### Tuning the volume per atom of SnC3 (P-4m2) through the strain along [001] under uniaxial stress

In this example we search for a value of the strain along [001] under uniaxial stress. At that value, the volume per atom of SnC3 (P-4m2) should be 10.458 Å³, give or take 0.008 Å³. We use PBE in GPAW for every run. Keep in mind that only a few settings are available. They are -1.6, -0.8, 0, +0.8 and +1.6 %.

Let us start with +0.8 %. The result is 10.413 Å³. The current value is too low. Here the physics helps, since stretching a crystal usually gives it more volume. The next setting is therefore +1.6 %. It gives 10.455 Å³. This is within the tolerance. So the search stops here.